**Matching a set electron affinity within a group of films that contain aluminium**

Search over 11 films that contain aluminium for an electron affinity of 3.97 eV within 0.09 eV. Method: PBEsol+D3 in GPAW, one candidate per run. Each structure was first relaxed with PBE. Earlier calculations give the band gap of each candidate:

```
candidate,crystal structure,film,band gap (eV)
GaAlAs2(11-20),–,"10 Å, As at the surface",0.78
LiAlO2(11-20),R-3m,12.7 Å,3.61
GaAlN2(100),Pmn2_1,9.5 Å,2.33
AlGa3As2P2(010),Cm,8.0 Å,1.19
GaAlP2(100),P-4m2,5.8 Å,0.47
Al5Ga5Sb4As6(11-20),–,"10 Å, Sb at the surface",0.34
Al2O3(0001),R-3c,8.7 Å,4.70
AlGaInAs3(11-20),P3m1,8.3 Å,1.15
Al5Ga5As6P4(11-20),–,"10 Å, P at the surface",0.79
Al2PN(11-20),P3m1,7.0 Å,1.47
AlIn2AsP2(11-20),P3m1,6.2 Å,0.63
```

In earlier results for films that contain aluminium, band gaps and electron affinities mostly move in opposite directions, a larger band gap going with a smaller electron affinity. This guides the choice.

Al2O3(0001) comes first and yields 1.85 eV.

Too low, hence Al2PN(11-20), with band gap 1.47 eV, which is smaller. It gives 3.77 eV.

Linear estimate from the last two results: band gap about 1.13 eV. Closest remaining: AlGaInAs3(11-20) at 1.15 eV, result 3.98 eV.

This crystal is therefore the answer, found after three runs.